## Choosing the pressure at which InCuAgSn (Pm) attains a required lattice parameter b

We want the pressure at which InCuAgSn (Pm) has a lattice parameter b of 4.225 Å, within 0.004 Å. To find it, runs are made with PBEsol in VASP 6.6.1. Only the settings 0, 1.5, 3, 4.5 and 6 GPa are available for calculation.

A first calculation at 4.5 GPa yields 4.188 Å. As things stand the result is too low. We know that pressure usually shortens the lattice parameters, and this points towards 3 GPa. That setting gives 4.205 Å. A straight line through the last two runs reaches the target at about 1.2 GPa. The nearest available setting is 1.5 GPa, which gives 4.225 Å. The value lies inside the tolerance, so the search finishes with three runs.